Using PBEsol in VASP, we calculate the effective electron mass of 11 crystals that contain yttrium one at a time until one reaches 0.530 mₑ, within 0.030 mₑ. Previous calculations supply the minimum direct gap for all candidates, which the table shows.

| candidate | structure | minimum direct gap (eV) |
|---|---|---|
| YGaN2 | C2/m | 1.75 |
| LaY2Sc3O9 | Cm | 3.42 |
| Y3ScO6 | P-3m1 | 3.32 |
| YAlInN3 | Imm2 | 1.37 |
| CsYO2 | P6_3/mmc | 3.02 |
| Y5GaN6 | P-6m2 | 0.98 |
| LaYIn2O6 | P3m1 | 1.62 |
| YSc4In2N7 | R3m | 1.30 |
| YTaO4 | P4/nbm | 4.18 |
| KYZr2O6 | P4/mmm | 2.95 |
| YAl2InN4 | Cm | 1.93 |

The choice follows a trend seen in earlier results for crystals that contain yttrium. Those with a larger minimum direct gap mostly have a larger effective electron mass.

1. For Y5GaN6, our first candidate, the effective electron mass is 0.336 mₑ.
2. The value is too low. Next comes YSc4In2N7, whose minimum direct gap of 1.30 eV is larger, and it gives 0.474 mₑ.
3. Linear estimate: a minimum direct gap of about 1.43 eV. Among the remaining crystals, YAlInN3 (1.37 eV) comes nearest, and its result is 0.167 mₑ.
4. The value for YAlInN3 departs from the target, against expectation. We keep in mind that the minimum direct gap is only a guide, and go on. We need a higher value, so we choose YAl2InN4, with a larger minimum direct gap of 1.93 eV. Its result is 0.221 mₑ.
5. The result falls short, so we pick KYZr2O6, whose minimum direct gap is larger at 2.95 eV. We obtain 0.509 mₑ.

So this is the crystal we want. The search takes five runs in total.